Finding a given elastic constant C13 among crystals that contain lead

Search among 11 crystals that contain lead for an elastic constant C13 of 131 GPa (tolerance 4 GPa). Each candidate run separately, SevenNet-l3i5 in SevenNet.

Earlier calculations give the following mean nearest-neighbour distance for the candidates.

```
candidate           mean nearest-neighbour distance (Å)
BaSn2PbO6 (P4/mmm)                                2.245
HfSnPb2O6 (R3m)                                   2.145
CaPbF4 (R-3m)                                     2.423
Si4PbC5 (I-4)                                     1.930
TiPbTeO2 (P4/mmm)                                 2.380
K2Pb2CS (P3m1)                                    2.755
Ba3Nb2PbO9 (P-3m1)                                2.205
MgCdPb2Sb4 (I-4)                                  2.891
Si3Pb3N8 (R3)                                     1.851
LaAlPbO4 (I4mm)                                   2.118
ZrSnPb2O6 (P4/mmm)                                2.245
```

Earlier results for crystals that contain lead show that a larger mean nearest-neighbour distance mostly goes with a lower elastic constant C13. This guides the choice of candidates here. TiPbTeO2 first. Result 26 GPa. This is too low, so the next candidate has a smaller mean nearest-neighbour distance: Si4PbC5, with 1.930 Å. It gives 134 GPa. Accepted as the crystal looked for. Total: two runs.